Search over share of In replaced by Al for a target band gap of InS (Pnnm)

The band gap of InS (Pnnm) should reach 2.475 eV within 0.030 eV. The share of In replaced by Al is varied to find the point. Method: HSE06, program: VASP. Geometry relaxation was done separately, using PBEsol. The available settings are 0, 25, 50, 75 and 100 %. No others can be run.

The first run is at 75 %. It gives 2.565 eV. The value lies above the target. A second run at 50 % should show the direction. It gives 2.484 eV. The target was 2.475 eV. This result is within the tolerance. No further runs are needed.